**Search over biaxial strain in the (110) plane for a target minimum direct gap of Al3GaIn2P6 (P-4m2)**

The question addressed is at which biaxial strain in the (110) plane the minimum direct gap of Al3GaIn2P6 (P-4m2) reaches 2.10 eV, within 0.01 eV. This is answered by HSE06@PBE calculations in GPAW. Before the values were calculated, the structures were relaxed with PBEsol. Calculations can be carried out only at the following settings: -3, -2, -1 and 0 %.

A first run was made at 0 %, giving 2.34 eV. As the value from the first run, made at the edge of the available settings, was too high, only settings on one side are left to be considered. The run with -2 % gives 2.19 eV. Drawing a straight line through the last two results gives about -3.2 % for the target. At -3 %, the nearest setting available, 2.10 eV was found. The value is accepted, since it falls within the tolerance of the target. The search ends after three runs.